Among 9 crystals that contain lead, one with a band gap of 0.874 eV is sought. The tolerance is 0.090 eV. Candidates are calculated one after the other with PBE in VASP 6.6.1.

Each candidate already has a calculated formation energy. The values are as follows.

```
candidate,structure,formation energy (eV/atom)
Sc2HfPbO6,Pmn2_1,-2.9870
Pb2TeSe,P2/m,-0.4780
Na8InAg3Pb4,P-6m2,-0.0888
TiRuPb2O6,Pmm2,-1.6353
TaPb2AsO6,Fm-3m,-1.6193
Cr2PbAs2H2O10,C2/m,-1.4252
Pt2PbTeS2,P-4m2,-0.2622
Li2Ta2PbO7,I4/mmm,-2.4577
BaSn2PbO6,P4_2/mcm,-1.7678
```

Earlier results for crystals that contain lead show a trend. Those with a higher formation energy mostly have a smaller band gap. This guides the choice. The rule applies only to crystals that contain lead. Sc2HfPbO6 is calculated first. Its band gap is 3.146 eV. The result is above the target. So a crystal with a higher formation energy comes next: Pb2TeSe, at -0.4780 eV/atom. It yields 0.507 eV. That is too low. The next candidate has a lower formation energy. It is Cr2PbAs2H2O10, with a formation energy of -1.4252 eV/atom. It gives 0.795 eV. That is the crystal looked for. No further candidates are needed.